Target: a band gap of 4.68 eV, within 0.20 eV, among 15 crystals of space group C2 that contain oxygen. Candidates are computed in turn with PBEsol in VASP.

From earlier calculations, the candidates have the following mean nearest-neighbour distances:

| candidate | mean nearest-neighbour distance (Å) |
|---|---|
| WSnO5 | 1.903 |
| TiSi2GeO8 | 1.652 |
| Zr3Hf3O2 | 2.229 |
| K2TaNbO6 | 2.095 |
| Zr2SiGeO8 | 1.727 |
| Na2BiSbO4 | 2.130 |
| Zn2SnO3 | 1.985 |
| Mg3ZnSi4O12 | 1.705 |
| LiCu4BiO4 | 1.884 |
| HfZnSi2O7 | 1.705 |
| MgZn3Hg2O6 | 2.022 |
| Li4YTaO6 | 2.044 |
| YScTi2O7 | 1.887 |
| Ba3CaPd2O6 | 2.186 |
| HfSi2O6 | 1.659 |

For crystals of space group C2 that contain oxygen, earlier results suggest that the band gap is mostly smaller where the mean nearest-neighbour distance is larger, so the choice follows the mean nearest-neighbour distance.

The first candidate, Zr3Hf3O2, gives 0.00 eV. To go up, the next choice is Zr2SiGeO8, whose mean nearest-neighbour distance of 1.727 Å is smaller. It gives 4.79 eV. This is the crystal that was wanted, and the search ends.